The task: find one of 8 crystals that contain lead whose effective electron mass is 0.490 mₑ, within 0.030 mₑ. We calculate candidates one by one with LAK in VASP. The crystal structures come from an earlier relaxation with PBEsol. The table below shows the minimum direct gap for each candidate, taken from earlier calculations.

| candidate | structure | minimum direct gap (eV) |
|---|---|---|
| CaPb3Se2S2 | P4/mmm | 0.82 |
| Ba3Pb2O7 | I4/mmm | 1.21 |
| HfTi2Pb3O9 | P4mm | 2.50 |
| Zn4PbSe5 | R3m | 1.51 |
| Rb2PbO3 | Cmcm | 1.84 |
| ZrSnPb2O6 | Cm | 3.25 |
| Si5Ge5PbC | Cm | 0.35 |
| SnPb4TeSe4 | R3m | 0.70 |

We draw on earlier results for crystals that contain lead. In these, a larger minimum direct gap mostly means a larger effective electron mass. That steers the choice.

SnPb4TeSe4 goes first. It gives 0.161 mₑ.

The value falls short. We choose Rb2PbO3, whose minimum direct gap of 1.84 eV is larger. The calculation yields 0.470 mₑ.

So this crystal is the one we want. The search ends.